We search 13 crystals of space group Cm that contain nitrogen for a band gap of 1.98 eV, within 0.09 eV. Candidates are calculated one by one with r2SCAN+rVV10 in VASP. The structures were relaxed beforehand with PBE+D3(BJ). As a guide, here is the known mean atomic mass of every candidate.

| candidate | mean atomic mass (u) |
|---|---|
| NbWN2Cl2 | 62.61 |
| Al2GaBN4 | 23.82 |
| GaB3PN3 | 21.89 |
| AlB7N8 | 13.42 |
| InBSbN | 65.35 |
| InBBiN | 87.15 |
| NbWBr2N2 | 77.43 |
| GaB3SbN3 | 33.24 |
| Ta2PdBr3N3 | 83.34 |
| Al2InBN4 | 29.45 |
| Al2BAsN4 | 24.47 |
| NbWI2N2 | 93.09 |
| ScAl2BN4 | 20.72 |

In crystals of space group Cm that contain nitrogen, a higher mean atomic mass tends to come with a smaller band gap. Earlier results show this, and it steers the next pick.

ScAl2BN4 is tried first. Its band gap is 2.32 eV.

We need to come down, so we choose Al2InBN4, whose mean atomic mass is higher, at 29.45 u. This gives 1.93 eV.

The target was 1.98 eV, and this crystal meets it. We stop after two runs.